Screening crystals with the Heusler structure for a target minimum optical phonon frequency

Which of the 11 crystals with the Heusler structure has a minimum optical phonon frequency of 136.42 cm⁻¹, to within 3.00 cm⁻¹? The minimum optical phonon frequency is calculated for one candidate at a time with PET-OMAD-S in UPET.

Each candidate's volume per atom has already been calculated. The values are summarised in the table below.

| candidate | volume per atom (Å³) |
|---|---|
| TaInNi2 | 14.177 |
| TaCuRu2 | 13.942 |
| Ca2AgAu | 23.308 |
| TiPd2Ir | 14.721 |
| ScGaAg2 | 17.110 |
| ZrInAu2 | 18.919 |
| ScNi2Sn | 14.705 |
| LiIn2Pd | 17.282 |
| LiZnPd2 | 13.157 |
| MgZnAg2 | 16.196 |
| CdAg2Au | 17.380 |

In earlier results for crystals with the Heusler structure, crystals whose volume per atom is larger mostly have a minimum optical phonon frequency that is lower. This trend steers the search. First, TiPd2Ir is calculated, giving 106.87 cm⁻¹. As the value falls short of the target, a crystal with a smaller volume per atom is chosen next. This is LiZnPd2, at 13.157 Å³, and the result is 151.12 cm⁻¹. Drawing a straight line through the two most recent results points to a volume per atom near 13.677 Å³. We therefore try TaCuRu2 (13.942 Å³) and obtain 152.49 cm⁻¹. Against the rule of thumb, TaCuRu2 takes the value further from the target. Clearly the volume per atom is not all that matters, and the search goes on. Since the value is too high, ScNi2Sn is tried next because of its larger volume per atom of 14.705 Å³. Its result is 108.56 cm⁻¹. From the last two results, a linear estimate places the target at about 14.221 Å³ in volume per atom. Among those left, TaInNi2 is nearest, with 14.177 Å³, and returns 137.52 cm⁻¹. With this result inside the tolerance, the crystal sought has been found.